## Finding a crystal with a given mean nearest-neighbour distance among crystals of space group P3m1

This search looks through 14 crystals of space group P3m1 for a mean nearest-neighbour distance of 2.3797 Å, within 0.0300 Å. I ran PBEsol calculations in VASP for one candidate after another.

Below, each candidate is shown with its mean atomic mass, known in advance.

| candidate | mean atomic mass (u) |
|---|---|
| GaInBSb3 | 93.44 |
| Zn4Te2SeS | 78.47 |
| Ga2In2SbAs3 | 89.45 |
| Ni2Pt2SiGe | 101.38 |
| AlCoIr2 | 117.59 |
| WSi3C4 | 39.52 |
| Ir3Ru4 | 140.13 |
| Mg2CdTe2Se | 82.53 |
| Al4Ni2Ru2Mo | 58.16 |
| Si4PbC5 | 37.96 |
| MgCd2HgS4 | 72.24 |
| Cd4TeSeS2 | 90.04 |
| Si4Ge2PbC3 | 50.08 |
| Fe2CuPd | 70.41 |

For crystals of space group P3m1, earlier results show that a higher mean atomic mass mostly goes with a larger mean nearest-neighbour distance, and I choose the next candidate on that basis.

I began with Zn4Te2SeS, whose mean nearest-neighbour distance I calculated as 2.4654 Å. The result is above the target. Next came Fe2CuPd, with a lower mean atomic mass of 70.41 u, which gave 2.5603 Å. Contrary to the rule of thumb, Fe2CuPd lies further from the target. The mean atomic mass is evidently not all that counts, and I went on with further candidates. To bring the value down, I picked Si4Ge2PbC3, with a lower mean atomic mass (50.08 u), and got 2.1013 Å. Linear estimate: mean atomic mass of about 62.41 u. Nearest remaining candidate: Al4Ni2Ru2Mo, 58.16 u. Result: 2.4007 Å. That matches the target of 2.3797 Å within the tolerance, so this is the crystal I was after.